### Progress on screening crystals that contain selenium by mean nearest-neighbour distance

Which of these 9 crystals that contain selenium has a mean nearest-neighbour distance of 2.7163 Å, within 0.0200 Å? We calculate the mean nearest-neighbour distance one candidate at a time with LDA in SIESTA. The mean atomic mass is already known for every candidate and is listed below.

```
candidate            mean atomic mass (u)
NbSbSe4 (P-6m2)                      88.4
ZrHfTe2Se2 (Cm)                     113.8
Mo2Se3S (C2/m)                       76.8
MgSe2 (I4/mmm)                       60.7
NbMo3Se5S3 (Pm)                      72.6
Ga4Tl4Se5S3 (P3m1)                   99.2
TaVSe5 (I4mm)                        89.5
ZnCu2GeSe2S2 (Fmm2)                  60.9
Sn4Te2SeS (P4/mmm)                  105.1
```

For crystals that contain selenium, past results suggest that a larger mean nearest-neighbour distance usually comes with a higher mean atomic mass. We pick candidates with that in mind.

Starting with Sn4Te2SeS, we get a mean nearest-neighbour distance of 3.0431 Å. The value is too high, so we went for NbMo3Se5S3, which has a lower mean atomic mass of 72.6 u. It gives 2.4513 Å. Drawing a straight line through the two latest results, the target should sit at a mean atomic mass of roughly 87.2 u. Among those left, NbSbSe4 is nearest at 88.4 u. Its result is 2.7062 Å. This crystal meets the target of 2.7163 Å, which completes the search.